This section looks among 9 crystals of space group Cm that contain iridium for one whose volume per atom lies within 0.300 Å³ of 13.727 Å³. Each candidate was calculated in turn with PBEsol in GPAW. The candidates and their known mean atomic masses are as follows.

| candidate | mean atomic mass (u) |
|---|---|
| Al5CuIr | 55.81 |
| Al5Ni2Cu2Ir | 57.16 |
| Co2RhIr | 103.25 |
| Ir3TeSe5 | 122.12 |
| Ta3AlCo6Ir2 | 108.99 |
| Al5Ni2CuPtIr | 70.31 |
| Ir3Te2Se4 | 127.53 |
| Ni7IrSi8 | 51.73 |
| Ir3Te5Se | 143.74 |

For crystals of space group Cm that contain iridium, earlier results indicate that the volume per atom is mostly larger where the mean atomic mass is higher. I chose the candidates accordingly. I began with Ir3Te2Se4, which gave 20.407 Å³. The value was too high. Al5Ni2CuPtIr has a lower mean atomic mass (70.31 u) and gave 13.978 Å³. That places the crystal within the tolerance, and the search among the candidates ended there.